# Setting the minimum optical phonon frequency of CoSi2 (fluorite) by varying the strain along [111] under uniaxial stress

We search for the strain along [111] under uniaxial stress that sets the minimum optical phonon frequency of CoSi2 (fluorite) to 310.0 cm⁻¹ within 0.8 cm⁻¹. Each run uses PBE in VASP. Calculations are available only at -1, 0, +1 and +2 %.

The first run, at 0 %, gives 324.3 cm⁻¹.

This value is too high. One run does not show the direction, so we try +2 %. It gives 310.3 cm⁻¹. With this result inside the tolerance, the search stops.